**Searching crystals that contain arsenic for a chosen elastic constant C12**

To find which of 13 crystals that contain arsenic reaches an elastic constant C12 of 20.38 GPa, to within 1.00 GPa, the candidates go through PBE+D4 calculations in CP2K 2026.2 one at a time.

From earlier calculations, the volume per atom of each candidate is already known:

```json
[
  {"candidate": "Al3AsP2", "structure": "I-4m2", "volume per atom (Å³)": 21.106},
  {"candidate": "Al2AsP", "structure": "R3m", "volume per atom (Å³)": 21.499},
  {"candidate": "Al2SbAs", "structure": "P-4m2", "volume per atom (Å³)": 25.930},
  {"candidate": "LaAs", "structure": "rock salt", "volume per atom (Å³)": 29.017},
  {"candidate": "Al2SbAs", "structure": "P3m1", "volume per atom (Å³)": 25.957},
  {"candidate": "AlGa2As2P", "structure": "I-4m2", "volume per atom (Å³)": 21.979},
  {"candidate": "In3AsP2", "structure": "I-4m2", "volume per atom (Å³)": 26.744},
  {"candidate": "AlBBiAs", "structure": "P3m1", "volume per atom (Å³)": 21.863},
  {"candidate": "In4SbAsP2", "structure": "P-4m2", "volume per atom (Å³)": 28.763},
  {"candidate": "Al2GaAs3", "structure": "P3m1", "volume per atom (Å³)": 22.860},
  {"candidate": "Al3BAs4", "structure": "P-43m", "volume per atom (Å³)": 20.335},
  {"candidate": "Al2InAs3", "structure": "P3m1", "volume per atom (Å³)": 24.677},
  {"candidate": "Al3SbAs2", "structure": "I-4m2", "volume per atom (Å³)": 24.825}
]
```

A pattern from earlier results for crystals that contain arsenic helps here: those whose volume per atom is larger mostly have an elastic constant C12 that is lower.

For Al2GaAs3, the first candidate, the result is 43.75 GPa. Since the result is too high, the search turns to LaAs, whose volume per atom is larger at 29.017 Å³. Its result is 20.39 GPa. That matches the target of 20.38 GPa within the tolerance, so the search ends with this crystal.